# The band gap of BiSbS3 (C2) as a function of biaxial strain in the (001) plane: locating the target

For BiSbS3 (C2), we are looking for the biaxial strain in the (001) plane that gives a band gap of 1.528 eV within 0.010 eV. Each run is an HSE06@PBE calculation in GPAW. Before these calculations, we relaxed all structures with PBEsol. Only 0, +1, +2 and +3 % are open to us as settings for the runs.

The first run, at 0 %, gives 1.335 eV. A value that is too low from the very end of the range narrows things down to one side. Our next run therefore used +1 %, and it returned 1.395 eV. Following a straight line through the last two runs, the target should be near +3.2 %. At +3 %, the nearest setting available, we get 1.532 eV. This is close enough to the target of 1.528 eV, and we stop after three runs.